Target for this search: a mean nearest-neighbour distance of 2.2899 Å for CoSi2 (fluorite), within 0.0005 Å, set by choosing the biaxial strain in the (110) plane. The runs are done with LDA in CP2K 2026.2. For now, the runs are limited to the settings 0, +1, +2 and +3 %.

A first run at 0 % comes out at 2.2835 Å.

At present the value is too low. Physics tells us that stretching a crystal usually moves its atoms apart, so +2 % comes next. Its result is 2.2896 Å. Being within the tolerance, this result concludes the search.